Calculations with PBE in VASP 6.6.1 are used to find, among 13 crystals of space group Fmm2 that contain boron, one whose density of states near the Fermi level equals 0.726 states/eV per atom within 0.010 states/eV per atom. One candidate is calculated at a time. Each candidate's volume per atom has already been calculated. The values are given in the table below.

<table>
<tr><th>candidate</th><th>volume per atom (Å³)</th></tr>
<tr><td>FeCoNi2B2</td><td>8.847</td></tr>
<tr><td>Mn3CoB2</td><td>8.817</td></tr>
<tr><td>MnCoNi2B2</td><td>8.915</td></tr>
<tr><td>Fe2NiRuB2</td><td>9.630</td></tr>
<tr><td>MnFe2NiB2</td><td>9.042</td></tr>
<tr><td>Fe3CoB2</td><td>8.886</td></tr>
<tr><td>FeNi3B2</td><td>8.865</td></tr>
<tr><td>FePt3B2</td><td>11.827</td></tr>
<tr><td>CoNi2PtB2</td><td>9.723</td></tr>
<tr><td>CoNi3B2</td><td>8.748</td></tr>
<tr><td>Fe2NiPtB2</td><td>9.952</td></tr>
<tr><td>FePd3B2</td><td>11.398</td></tr>
<tr><td>FeCo3B2</td><td>8.800</td></tr>
</table>

The search draws on a tendency seen in earlier results for crystals of space group Fmm2 that contain boron, where those with a larger volume per atom mostly have a lower density of states near the Fermi level.

1. The first candidate is CoNi2PtB2, with a density of states near the Fermi level of 0.638 states/eV per atom.
2. Too low, so the search moves to a smaller volume per atom. MnFe2NiB2, with 9.042 Å³, gives 0.605 states/eV per atom.
3. Contrary to the tendency assumed, MnFe2NiB2 gives a result further from the target. Other factors besides the volume per atom evidently play a part. Since the result is below target, CoNi3B2 is chosen for its smaller volume per atom of 8.748 Å³. It gives 0.726 states/eV per atom.

With this result the target of 0.726 states/eV per atom is met within the tolerance, and this crystal is therefore the answer.